The target is a basal-plane Drude plasma energy of 2.336 eV for ScAs (rock salt), with a tolerance of 0.020 eV. The setting varied is biaxial strain in the (001) plane. Each run is an r2SCAN calculation in the unnamed plane-wave code. Calculations can be run at -2, -1, +1 and +2 % and at no other settings.

At -2 %, the first result is 2.795 eV.

The search began at the end of the range. That first value was too high. So the remaining settings all lie on one side. Next comes +1 %, which gives 2.455 eV.

The last two points, joined by a straight line, meet the target at about +2.1 %. The closest setting on offer is +2 %. There the value is 2.349 eV.

This lies close enough to the target of 2.336 eV. The search stops after three runs.